Calculations with PET-MAD-S 1.6, carried out in UPET, are used to find the biaxial strain in the (001) plane that brings the mean nearest-neighbour distance of ZrAlB4 (Pmmm) to 2.0068 Å, within 0.0008 Å. Calculations are available only at the following settings: -1, 0, +1 and +2 %.

Starting at -1 % yields 1.9905 Å. So far the result is too low, and stretching a crystal usually moves its atoms apart. The search therefore moves to +1 %, which gives 2.0042 Å. Moving further in the same direction, to +2 %, gives 2.0067 Å. Here the result is close enough to 2.0068 Å to fall within the tolerance, which ends the search.